The strain along [010] under uniaxial stress is sought at which Zn3TeSeS (Cm) has a band gap of 1.187 eV, with a tolerance of 0.007 eV. Calculations with TPSS in VASP 6.6.1 decide the question. Structures: relaxed with PBE prior to these calculations. The set of permitted settings is restricted to -2.4, -1.6, -0.8 and 0 %.

The first run, at -1.6 %, gives 1.105 eV. Since the result lies below the target and one run fixes no direction, a further run is made at -2.4 %. It yields 1.053 eV. From the last two runs a linear estimate gives about -0.34 %, so the next run is at 0 %, the nearest setting to it. It returns 1.186 eV. The result lies within the tolerance, so the search ends here.

The runs are summarized in the following table, in chronological order.

| strain (%) | band gap (eV) |
|---|---|
| -1.6 | 1.105 |
| -2.4 | 1.053 |
| 0 | 1.186 |